The question for MgPbSeS (R3m) is this: at which strain along [0001] under uniaxial stress does its band gap come to 0.737 eV, within 0.009 eV? Calculations with LDA in FLEUR will tell us. The starting point for these calculations was a set of structures already relaxed with PBEsol. We should keep in mind that runs are possible only at -2.4, -1.2, 0, +1.2 and +2.4 %.

Our first run is made at 0 % and returns 0.658 eV.

We are below the target and need a second point to see which way to go. At -1.2 % the calculation gives 0.702 eV.

The straight line through the two most recent runs crosses the target at about -2.2 %. Taking the closest available setting, -2.4 %, we find 0.742 eV.

Since this is within the tolerance of the target, the search ends at this point.